**Pd2Pt2Si3Ge (Pm): setting the mean nearest-neighbour distance through the choice of strain along [001] under uniaxial stress**

The question is at which strain along [001] under uniaxial stress the mean nearest-neighbour distance of Pd2Pt2Si3Ge (Pm) reaches 2.4503 Å, within 0.0007 Å. I approached it with PET-MAD-S 1.6 calculations in UPET. Please keep in mind that only -3, -1.5, 0, +1.5 and +3 % can be computed. Intermediate settings are not accessible.

At 0 %, the calculation gives 2.4465 Å. Because stretching a crystal usually moves its atoms apart, and the current value is too low, the appropriate next step is +1.5 %. The run there gives 2.4500 Å. This meets the target within the tolerance. The search is complete after two runs.